The task: among 10 crystals that contain indium, find one with a volume per atom of 13.1 Å³, within 0.7 Å³. Each candidate takes a PBEsol calculation in CP2K, run one after another.

We already have the mean atomic mass for all of them, as listed below.

```
candidate,structure,mean atomic mass (u)
K2NaInAs2,Ibam,61
ZnIn2GeO6,P-6m2,46
GaInAg2TeSe3,P1,96
ScAlGa2In4O12,P1,43
In5SbAs4,R3m,100
AlGa2InSb4,R3m,96
Ga2InN3,P3m1,49
AlInSe2,P4/mmm,75
Lu2GaInO6,P-6m2,63
Al2InAsP2,I-4m2,51
```

In earlier results for crystals that contain indium, the volume per atom mostly rises with the mean atomic mass, so a higher mean atomic mass points to a larger volume per atom. This guides our choice.

1. First comes Al2InAsP2: 23.2 Å³.
2. The result is above the target, so we move to a lower mean atomic mass. The crystal ZnIn2GeO6, at 46 u, gives 12.2 Å³.
3. This lies below the target. A crystal with a higher mean atomic mass comes next, namely Ga2InN3 (49 u), and the result is 12.9 Å³.

This is the crystal we were looking for.